Biaxial strain in the (0001) plane as a control parameter for the minimum direct gap of Sr2SiCO6 (R32)

The question addressed here is the biaxial strain in the (0001) plane needed for the minimum direct gap of Sr2SiCO6 (R32) to reach 7.03 eV within 0.01 eV. It is answered by GLLB-SC calculations run in GPAW. Before these calculations, all structures were relaxed with PBE. Calculations are available only at 0, +1, +2 and +3 %.

Beginning at 0 %, the calculation returns 7.08 eV. A value that is too high at the extreme setting of the range leaves only one direction open. The search continued with +2 % and obtained 6.97 eV.

A straight line through the last two runs reaches the target at about +0.9 %. The nearest available setting is +1 %, which gives 7.03 eV. The value falls within the tolerance, which ends the search after three runs.